Picking a candidate from crystals that contain indium by band gap

This memo tracks a search through 10 crystals that contain indium for a band gap of 0.444 eV, within 0.100 eV. Each candidate is run separately with PBE in CP2K 2026.2.

For reference, the known values of mean atomic mass are:

| candidate | structure | mean atomic mass (u) |
|---|---|---|
| AlGaInN3 | Cm | 42 |
| GaIn4As4P | I4mm | 86 |
| Cs6InAs3 | P2_1/m | 114 |
| InAuPdSn | F-43m | 134 |
| Sc3InN4 | P2/m | 38 |
| In5SbAs2P2 | I-4m2 | 91 |
| TiNbInC | P-6m2 | 67 |
| CsInPb2F6 | R3 | 78 |
| InHg | WC type | 158 |
| TaInO4 | P-4m2 | 60 |

Within crystals that contain indium, the band gap is mostly smaller when the mean atomic mass is higher, based on earlier results. We lean on that here.

Starting with AlGaInN3, we get a band gap of 1.147 eV. Too high. Next is TaInO4, whose mean atomic mass is higher at 60 u, and it gives 2.784 eV. The result for TaInO4 goes the opposite way from what the rule of thumb suggests. Clearly more than mean atomic mass is at play here. We keep going. Since the value is too high, we try InAuPdSn, which has a higher mean atomic mass of 134 u. Result: 0.000 eV. From the last two runs, a linear estimate suggests a mean atomic mass near 122 u. Cs6InAs3 is closest among the rest at 114 u, and it comes out at 0.507 eV. So this is the one, and the search ends here.